Exercise: which of 11 crystals of three elements has a volume per atom of 21.15 Å³, within 0.50 Å³? The volume per atom is calculated one candidate at a time with rVV10 in the unnamed code. For all candidates, the mean atomic mass is available beforehand:

\begin{tabular}{lr}
\hline
candidate & mean atomic mass (u) \\
\hline
MoTeS (P3m1) & 85 \\
TiFeTe4 (P2/m) & 102 \\
WSnS4 (P3m1) & 72 \\
AlBP2 (P-6m2) & 25 \\
ZrHfS4 (P2/m) & 66 \\
MnFeCl4 (C2/m) & 42 \\
GeSnBr4 (P4/nmm) & 85 \\
Sb4TeSe5 (Cm) & 101 \\
GaInTe3 (Cmc2\_1) & 113 \\
HfSeS (Cm) & 97 \\
AlB2As3 (P3m1) & 46 \\
\hline
\end{tabular}

For crystals of three elements, earlier results indicate that the volume per atom is mostly larger where the mean atomic mass is higher. The choice of candidates follows this trend. For HfSeS, the first candidate, the calculation gives 24.33 Å³. This result is too high. A crystal with a lower mean atomic mass is tried next. That is MoTeS, with a mean atomic mass of 85 u. It gives 22.23 Å³. The value exceeds the target, so the choice moves to a lower mean atomic mass. WSnS4 (72 u) gives 21.24 Å³. This crystal is the one sought, and the search ends.